We screen 16 crystals that contain germanium for a maximum zone-centre phonon frequency without LO shift of 266 cm⁻¹, with a tolerance of 10 cm⁻¹. Each calculation uses PET-OMat-S in UPET and treats a single candidate. Earlier calculations give the mean nearest-neighbour distance of each candidate, as listed below.

| candidate | structure | mean nearest-neighbour distance (Å) |
|---|---|---|
| Ge11Pb5 | P3m1 | 2.63 |
| W6Si2Ge | P-62m | 2.60 |
| HfAgGe | I4/mmm | 2.72 |
| CoW2Si3Ge3 | I4mm | 2.54 |
| ScNbGe2 | Pmn2_1 | 2.66 |
| ZrGeO3 | Amm2 | 1.96 |
| Si9Ge | I-4 | 2.37 |
| NbNiSi2Ge2 | C2 | 2.62 |
| Ni2Ir4Ge3 | Amm2 | 2.51 |
| Ge2Sn2TeSe3 | Pmmm | 2.95 |
| Ni2SiGe | Pmn2_1 | 2.33 |
| Pt2SiGe | P2_1/m | 2.46 |
| Ga2GeC | P6_3/mmc | 2.34 |
| Ca2CuGe | Amm2 | 2.72 |
| Si5Ge6Sn | Pm | 2.43 |
| PdPt3Ge4 | Pm | 2.51 |

In earlier results for crystals that contain germanium, a larger mean nearest-neighbour distance usually accompanies a lower maximum zone-centre phonon frequency without LO shift. Candidates are chosen with this in mind.

1. The first candidate is NbNiSi2Ge2. Its maximum zone-centre phonon frequency without LO shift comes out as 341 cm⁻¹.
2. The result is too high. We therefore pick a crystal with a larger mean nearest-neighbour distance: HfAgGe, at 2.72 Å. It gives 202 cm⁻¹.
3. We draw a straight line through the last two results. It places the target near a mean nearest-neighbour distance of 2.67 Å. The nearest remaining candidate, ScNbGe2 at 2.66 Å, gives 271 cm⁻¹.

The search is complete after three runs, as this crystal meets the target within the tolerance.